Screening crystals that contain tantalum for a target density

Among 13 crystals that contain tantalum, I looked for one with a density of 4.8 g/cm³ within 0.4 g/cm³, calculating the density with PET-MAD-S 1.6 in UPET for one candidate at a time. For all candidates the mean atomic mass is available beforehand. I list it in the following table.

| candidate | structure | mean atomic mass (u) |
|---|---|---|
| TaWCN | Cm | 97.70 |
| SrTaNO2 | I4/mcm | 62.91 |
| Zr2TaAu | Ama2 | 140.09 |
| Ta2GeC | R-3m | 111.64 |
| HfTi2TaN4 | Pmm2 | 63.90 |
| Ti2TaSi3C6 | P3m1 | 36.08 |
| TaVSe5 | C2/m | 89.54 |
| HfTaW2Si4 | Pmmm | 104.93 |
| Ta2O5 | Pmm2 | 63.13 |
| TaZn2BAs4 | I-4 | 77.78 |
| TaSi3Ge2C2 | Cmm2 | 54.31 |
| TaRe2Mo | P2/m | 162.33 |
| Ta4As3P | C2 | 122.44 |

The choice of candidates was guided by earlier results for crystals that contain tantalum, in which a higher mean atomic mass was mostly accompanied by a higher density. I started the search with HfTi2TaN4, whose density came out as 10.4 g/cm³. Since the result is above the target, the next candidate was Ti2TaSi3C6, with a lower mean atomic mass of 36.08 u. This gave 5.1 g/cm³. This agrees with 4.8 g/cm³ within the tolerance, so no further candidates needed to be examined.